Target: a mean nearest-neighbour distance of 2.371 Å for Ni2PdPtSi4 (Pm), to within 0.001 Å, by varying the biaxial strain in the (001) plane. Calculations were done with PBE in VASP. The settings open to us are limited to -2, -1, 0, +1 and +2 %.

Starting at 0 %, we obtain 2.362 Å. So far the result is too low, and stretching a crystal usually moves its atoms apart. That points to +2 %, which gives 2.371 Å. That falls within the tolerance, which ends the search after two runs.